I search 10 crystals of space group R-3 for a minimum direct gap of 3.8 eV, within 0.1 eV, calculating each candidate in turn with optPBE-vdW in VASP 6.6.1. Below, each candidate is listed with its mean atomic mass, which I already have.

| candidate | mean atomic mass (u) |
|---|---|
| CdGeO3 | 47 |
| Ba2ScBiO6 | 62 |
| SiSbTe3 | 107 |
| Sr2ScBiO6 | 53 |
| Ca2ScBiO6 | 43 |
| MgGeO3 | 29 |
| SnI3 | 125 |
| GeI3 | 113 |
| ZnGeO3 | 37 |
| SiI3 | 102 |

The choice follows what earlier results show for crystals of space group R-3, namely that the minimum direct gap tends to fall as the mean atomic mass rises.

1. For GeI3, the first candidate, the minimum direct gap comes out as 1.6 eV.
2. Since this falls short, the next candidate should have a lower mean atomic mass. I choose MgGeO3, at 29 u, and get 3.8 eV.

This crystal meets the target, and I end the search.